This part of the report searches for the biaxial strain in the (10-10) plane that gives AlCuO2 (P6_3/mmc) a maximum zone-centre phonon frequency without LO shift of 847.52 cm⁻¹, within 2.00 cm⁻¹, based on calculations with HSE06 in the unnamed plane-wave code. Only the settings -0.8, 0, +0.8 and +1.6 % were available for the runs.

The search begins at +0.8 %, where the result is 859.27 cm⁻¹. Because the value is too high and the direction is not yet known, the next run was made at 0 %, and it gives 870.33 cm⁻¹. According to a straight line through the last two points, the target lies at about +1.65 %. The nearest setting that can be used is +1.6 %, which gives 848.83 cm⁻¹. Since this result lies within the tolerance, the search was complete after three runs.